One at a time, 17 crystals of four elements are calculated with PET-OMAD-S in UPET until one gives a maximum zone-centre phonon frequency without LO shift of 421 cm⁻¹ within 20 cm⁻¹. From earlier calculations, the volume per atom of every candidate is already known and is given in the following table.

| candidate | structure | volume per atom (Å³) |
|---|---|---|
| Ga2In3BN6 | Amm2 | 10.95 |
| HfTi2VSi4 | Pmm2 | 14.79 |
| GaSbAsP | R3m | 26.60 |
| Ga7SbAs5P | R3m | 23.09 |
| Ti3V3GaGe | R3 | 14.25 |
| Zn2Cd2TeSe3 | Cm | 26.53 |
| GeBiSbS4 | I-4m2 | 23.01 |
| Cs2AgBiI6 | P4/mmm | 43.76 |
| Mg2AlAuTe4 | I-42m | 31.32 |
| Sc4AlInSb6 | Cm | 33.67 |
| Al3AsPN | Imm2 | 17.08 |
| AlBSbN | R3m | 14.38 |
| AlGa2In2P5 | Cm | 22.14 |
| YGa4InN6 | Cm | 12.98 |
| Ti4Ta3VC8 | C2/m | 10.15 |
| Al3CuPtRh | Pmmm | 15.90 |
| Al4Sb2AsP | Cm | 25.07 |

Within crystals of four elements, previous results link a larger volume per atom mostly to a lower maximum zone-centre phonon frequency without LO shift. The next candidate is chosen with this in mind. Starting with AlBSbN yields 838 cm⁻¹. Since the value is too high, Mg2AlAuTe4 is tried next, having a larger volume per atom of 31.32 Å³. It yields 300 cm⁻¹. The linear estimate for volume per atom is about 27.51 Å³. Of the remaining candidates, GaSbAsP (26.60 Å³) is nearest and returns 341 cm⁻¹. A straight line through the last two results puts the target at a volume per atom of about 17.39 Å³. Closest among those left is Al3AsPN (17.08 Å³), which gives 501 cm⁻¹. From a straight line through the two latest points, the target lies near a volume per atom of 21.84 Å³. We calculate AlGa2In2P5, at 22.14 Å³, and obtain 419 cm⁻¹. This crystal is the one sought, and the search ends after five runs.